# Selecting from crystals that contain niobium for a required longitudinal speed of sound

We look for a crystal with a longitudinal speed of sound of 8.19 km/s, give or take 0.10 km/s, among 10 crystals that contain niobium. Each candidate is calculated in turn with PBEsol in GPAW.

The candidates and their volume per atom, as known from earlier calculations, are these:

```
candidate   structure  volume per atom (Å³)
K2NbSbO6        Fm-3m                 12.51
HfNbC2         P4/nmm                 11.61
NbV         CsCl type                 15.31
NbRh3      Cu3Au type                 14.29
NbCo2Rh        P4/mmm                 12.54
TaNb2VN4         Pmm2                 10.12
NbMo3            Cmmm                 15.78
ScNbPb2O6        Amm2                 13.69
Ti2TaNbC4      P4/mmm                 10.49
NbCu3S4         P-43m                 20.07
```

In crystals that contain niobium, as earlier results show, the longitudinal speed of sound mostly decreases as the volume per atom becomes larger. This served as our guide in the search.

The first candidate is HfNbC2, and its longitudinal speed of sound comes out as 7.32 km/s. The result is below the target. We therefore pick TaNb2VN4, whose volume per atom is smaller at 10.12 Å³, and obtain 8.25 km/s. That matches the target of 8.19 km/s, and the search stops after two runs.